The task is to pick, from 13 crystals that contain silver, a crystal whose formation energy is −1.741 eV/atom, within 0.060 eV/atom. The formation energy is computed with MACE-MPA-0+D3(BJ) in MACE 0.3.16, one candidate after another. Each candidate's mean atomic mass is known beforehand and shown below.

| candidate | structure | mean atomic mass (u) |
|---|---|---|
| CdAgPO4 | Cmcm | 45.04 |
| Ag2HgSiTe3S | Cm | 107.41 |
| AlAgTe2 | P3m1 | 97.51 |
| AgCl | rock salt | 71.66 |
| NaAgO | P4/mmm | 48.95 |
| AlAgS2 | P3m1 | 49.74 |
| CaAgAs | P-62m | 74.29 |
| Ag2S | P2_12_12_1 | 82.60 |
| InAgTeS | C2 | 95.59 |
| GdAgSeO | I4_1md | 90.02 |
| Sc2AlAg3O6 | C2/m | 44.71 |
| AgBiPI | R3m | 118.68 |
| Al2CuAgSe4 | I-4 | 67.66 |

To choose the next candidate, it helps that for crystals that contain silver a higher mean atomic mass has mostly gone with a higher formation energy in earlier results. For the first calculation I took Ag2S. The result is −0.070 eV/atom. This is too high. Going to a lower mean atomic mass leads to CdAgPO4, at 45.04 u, which gives −1.700 eV/atom. That is within tolerance, so this crystal is the answer to the search.